Selecting crystals that contain germanium by their formation energy: a worked example

This search goes through 8 crystals that contain germanium to find one with a formation energy of -0.68 eV/atom, within 0.10 eV/atom. Candidates are calculated one by one with PBEsol, using the unnamed code.

Earlier calculations give the volume per atom of each candidate, as listed below.

| candidate | structure | volume per atom (Å³) |
|---|---|---|
| SrAl2Ge2O8 | P-3 | 14.6 |
| Mg2GeO4 | P-3m1 | 11.0 |
| Pd2SiGe | P2_1 | 14.9 |
| WGeO5 | I4mm | 16.1 |
| ThCo2Ge2 | P4/nmm | 16.0 |
| Ge3Sn | Fmm2 | 27.1 |
| Pt2SiGe | Pm | 15.5 |
| Ge5Pb3 | R3m | 27.8 |

Earlier results for crystals that contain germanium show that those with a larger volume per atom mostly have a higher formation energy. This rule guides the choice of the next candidate.

We start with SrAl2Ge2O8, which gives -2.49 eV/atom. The result is below the target. The next choice is a crystal with a larger volume per atom: Ge3Sn, at 27.1 Å³. It gives 0.12 eV/atom. This is too high, so the next candidate should have a smaller volume per atom. We take ThCo2Ge2, whose volume per atom is 16.0 Å³. It gives -0.66 eV/atom. The target is met by ThCo2Ge2, with -0.66 eV/atom.